## Determination of the pressure at which AlB3N4 (P-6m2) reaches a target lattice parameter c

Objective: find the pressure at which the lattice parameter c of AlB3N4 (P-6m2) reaches 12.47 Å within 0.07 Å. Each run is an r2SCAN+D3(BJ) calculation in VASP. Runs are available only at the following settings: 0, 2, 4 and 6 GPa.

First run: setting 6 GPa, result 12.16 Å. Because pressure usually shortens the lattice parameters, and the value obtained so far is too low, the search moves to 2 GPa. This run gives 12.91 Å. Assuming a linear dependence between the last two runs gives 4.3 GPa. The closest setting available, 4 GPa, yields 12.49 Å. The search is terminated: the tolerance is satisfied after three runs.